The task is to find, among 11 crystals that contain molybdenum, a crystal with a degree of spin polarisation near the Fermi level of 32.13 % give or take 2.00 %. We work through the candidates one by one, using PBE in GPAW 26.7.0. The crystal structures had been relaxed beforehand with PBEsol. The following table gives the known mean atomic mass for every candidate.

```json
[
  {"candidate": "K2MoCl6", "structure": "Fm-3m", "mean atomic mass (u)": 43},
  {"candidate": "FeCo3Cu3Mo", "structure": "P-4m2", "mean atomic mass (u)": 65},
  {"candidate": "FeWMoB2", "structure": "Cmmm", "mean atomic mass (u)": 71},
  {"candidate": "NiMoSi", "structure": "half-Heusler", "mean atomic mass (u)": 61},
  {"candidate": "CrW3MoN5", "structure": "P3m1", "mean atomic mass (u)": 77},
  {"candidate": "CuMoN2", "structure": "P6_3/mmc", "mean atomic mass (u)": 47},
  {"candidate": "Ba2CoMoO6", "structure": "P4/mmm", "mean atomic mass (u)": 53},
  {"candidate": "MgFeCuMo", "structure": "P4mm", "mean atomic mass (u)": 60},
  {"candidate": "Co4WMo", "structure": "F-43m", "mean atomic mass (u)": 86},
  {"candidate": "FeCu2MoSb2", "structure": "P4mm", "mean atomic mass (u)": 87},
  {"candidate": "FeMo", "structure": "Cmme", "mean atomic mass (u)": 76}
]
```

When choosing among crystals that contain molybdenum, it helps that a higher mean atomic mass has mostly gone with a lower degree of spin polarisation near the Fermi level in earlier results for such crystals. We let this guide the search.

The first candidate is FeMo, and its degree of spin polarisation near the Fermi level comes out at 2.44 %.

That is too low, so next we take a crystal with a lower mean atomic mass: MgFeCuMo, whose mean atomic mass is 60 u. It gives 31.69 %.

With that, this crystal meets the target of 32.13 %, and no further candidates need checking.